# Results of the maximum zone-centre phonon frequency without LO shift search over crystals of space group P6_3/mcm

Here is the search for a maximum zone-centre phonon frequency without LO shift of 553.52 cm⁻¹, within 20.00 cm⁻¹, among 10 crystals of space group P6_3/mcm. Each candidate was calculated in turn with PET-OMat-S in UPET 0.3.1. Earlier calculations already give the volume per atom of every candidate, listed below.

| candidate | volume per atom (Å³) |
|---|---|
| Th5Sn3 | 31.3 |
| Hf3Ga3Mo2 | 17.7 |
| Hf3Ti2Ge3 | 17.8 |
| Ta5C3 | 12.7 |
| Mn5Sn3 | 17.2 |
| Ta5C6 | 12.0 |
| Zr3C2N | 12.7 |
| La5Pb3Cl | 31.9 |
| Ti2Nb3Ge3 | 16.4 |
| W5Ge3 | 15.6 |

Earlier results for crystals of space group P6_3/mcm show that those with a larger volume per atom mostly have a lower maximum zone-centre phonon frequency without LO shift, so I used that to guide the choice.

1. First up was W5Ge3, with a result of 300.88 cm⁻¹.
2. The value was below the target. Going to a smaller volume per atom meant Ta5C3, at 12.7 Å³, which gave 541.23 cm⁻¹.

Since this is within the tolerance, this crystal is the answer, found after two runs.